## Ge5C7 (Cm): adjusting the pressure to reach a set volume per atom

The task in this exercise is to find the pressure that brings the volume per atom of Ge5C7 (Cm) to 12.025 Å³, to within 0.040 Å³, using PET-OMat-S as implemented in UPET. Calculations are available only at the following settings: 0, 2, 4 and 6 GPa.

To start, we try 0 GPa, which gives 12.771 Å³. The value so far is too high. Because pressure lowers the volume per atom, the next setting should lie on the side this indicates, so we try 2 GPa. It gives 12.501 Å³. Drawing a straight line through the last two points gives an estimate of about 5.5 GPa. We run the nearest setting, 6 GPa, and get 12.007 Å³. With this result inside the tolerance, the search ends after three runs.

The table below lists every run described above, in the order in which it was made.

```
pressure (GPa)  volume per atom (Å³)
0                             12.771
2                             12.501
6                             12.007
```